Using MACE 0.3.16 with MACE-MPA-0, we search for the biaxial strain in the (001) plane at which the in-plane stress of Si4SnC5 (Imm2) comes to -1.767 GPa within 0.300 GPa. The calculations are limited to a fixed set of settings, namely -1, -0.5, +0.5 and +1 %.

At -1 %, the starting point, the result is -3.292 GPa. It is well established that more stretching needs more tensile stress. With the current value too low, the sensible next choice is +0.5 %, and it yields 1.610 GPa. A linear estimate from the last two results puts the target near -0.53 %. We therefore run at -0.5 %, the closest available setting, and obtain -1.637 GPa. With the result inside the tolerance around the target of -1.767 GPa, the search is complete.